Locating a crystal of required surface energy among films with (10-10) faces

Problem: from 10 films with (10-10) faces, find a crystal with a surface energy of 0.907 J/m² (tolerance 0.100 J/m²). The surface energy is computed with PET-MAD-S 1.6 in UPET for one candidate at a time.

Earlier calculations have already determined the mean nearest-neighbour distance of each candidate. These values are listed here.

```
candidate        crystal structure    film  mean nearest-neighbour distance (Å)
RbZnBr3(10-10)            P6_3/mmc  12.7 Å                                2.793
ScAgGe(10-10)                P-62m   7.9 Å                                2.685
BP(10-10)                 wurtzite  13.8 Å                                1.927
YSc2N3(10-10)                P-3m1   5.6 Å                                2.029
Ba3BiN(10-10)             P6_3/mmc  20.2 Å                                2.888
PdTe(10-10)              NiAs type  14.4 Å                                2.775
Al(10-10)                      hcp   9.8 Å                                2.816
InSb(10-10)               wurtzite   8.1 Å                                2.790
TaW2(10-10)                  P-3m1  11.8 Å                                2.646
Ti2NbCN2(10-10)              P-3m1   5.3 Å                                1.980
```

For films with (10-10) faces, earlier results suggest that a larger mean nearest-neighbour distance usually comes with a lower surface energy, so the choice follows that trend.

1. First, TaW2(10-10) is calculated, with a surface energy of 3.511 J/m².
2. Since the value exceeds the target, we turn to a crystal with a larger mean nearest-neighbour distance, Al(10-10) (2.816 Å). Its result is 0.960 J/m².

Its result lies within the tolerance, so this is the crystal that was looked for.